# Finding the biaxial strain in the (001) plane that gives Fe (bcc) a target volume per atom

Target: a volume per atom of 11.82 Å³ for Fe (bcc), within 0.02 Å³. The biaxial strain in the (001) plane is varied in PBE runs with GPAW. Settings are limited to 0, +1, +2 and +3 %.

Starting at 0 % gives 11.49 Å³. Because stretching a crystal usually gives it more volume, a value that is too low points to +2 % as the next setting. It gives 11.71 Å³.

The linear estimate from the last two runs is about +3.0 %, so the next run is at +3 %, the nearest setting: 11.83 Å³. The target, 11.82 Å³, is reached within tolerance, so the search ends here after three runs.